# BaLiP (P6_3/mmc): lattice parameter a as a function of share of Ba replaced by Sr

Which share of Ba replaced by Sr gives BaLiP (P6_3/mmc) a lattice parameter a of 4.404 Å? The tolerance is 0.007 Å. Runs with LDA in GPAW settle this. Runs are available only at the following settings: 0, 25, 50, 75 and 100 %.

The first run, at 50 %, gives 4.373 Å. This falls short of the target. A second setting is tried to see the trend. At 75 % the result is 4.341 Å.

A linear estimate from the last two runs puts the target near 26 %. The run is made at 25 %, the closest setting. The result is 4.409 Å. The tolerance is met. The search is complete after three runs.